The aim here is to find the biaxial strain in the (0001) plane for which MgZnTe2 (P3m1) has a density of 4.36 g/cm³, within 0.01 g/cm³, using PBE calculations in VASP. Runs are limited to -1, 0, +1 and +2 %, and no intermediate settings are available.

The first run, at 0 %, gives 4.48 g/cm³.
Physically, stretching a crystal usually lowers its density. As the value so far is too high, the next run was made with +2 %, which yields 4.36 g/cm³.
The target value is thus reached within the tolerance, and the search ends at this point.